This memo tracks a search over 11 crystals of four elements. Target effective hole mass: 4.497 mₑ, within 0.200 mₑ. Runs use PBE in Quantum ESPRESSO, one crystal at a time.

From earlier calculations, the band gap of every candidate is known. It is listed below.

```
candidate          band gap (eV)
MgH2SeO5 (C2/c)            3.461
Zr2HfSiO8 (Cmm2)           2.586
Al2GaIn2N5 (R3m)           0.765
Mg8Te3Se4S (P3m1)          1.539
ScInBi2O6 (R3)             2.918
K4AgAuSb2 (C2/m)           1.075
ZnSn2PbO4 (I4mm)           1.399
YScIn2N4 (Fmmm)            1.166
LiAgSO4 (P6_3)             2.727
CaSc2ZrO6 (R3)             4.321
NaLiNb2S6 (R3)             0.902
```

In earlier results for crystals of four elements, band gap and effective hole mass mostly rise together. A larger band gap points to a larger effective hole mass. The next candidate is picked on that basis.

Run 1 is K4AgAuSb2. The effective hole mass comes out at 1.218 mₑ. The result is below target. We move to a larger band gap and pick ScInBi2O6 (2.918 eV). Result: 4.585 mₑ. That matches the target of 4.497 mₑ. This is the crystal sought.